Calculations with PBEsol in SIESTA are used to find the biaxial strain in the (100) plane at which the mean nearest-neighbour distance of Fe2CoNi (Pmmm) equals 2.4552 Å within 0.0020 Å. The choice is limited to 0, +1, +2 and +3 %, since calculations are possible at these settings and at no others.

At 0 %, the first calculation gives 2.4727 Å. The first run used the setting at one end of the range, and its result was too high. Only settings on one side remain, so the next run used +2 %, which gave 2.4547 Å. This is within the tolerance. The search is complete after two runs.